At what pressure does the volume per atom of TiCu (P4/nmm) come to 13.6 Å³, within 0.1 Å³? I answered this with PET-MAD-S 1.6 calculations in UPET. For this part of the report, the only settings that could be modelled were 0, 5, 10, 15 and 20 GPa.

The search began with a run at 0 GPa, giving 14.1 Å³.
It is known that pressure lowers the volume per atom. As the result up to this point was too high, this pointed towards 10 GPa, which gave 13.2 Å³.
A straight line through the last two runs reaches the target at about 5.6 GPa. The nearest available setting is 5 GPa, which gives 13.6 Å³.
This is close enough to 13.6 Å³ to meet the tolerance, and so the search ended.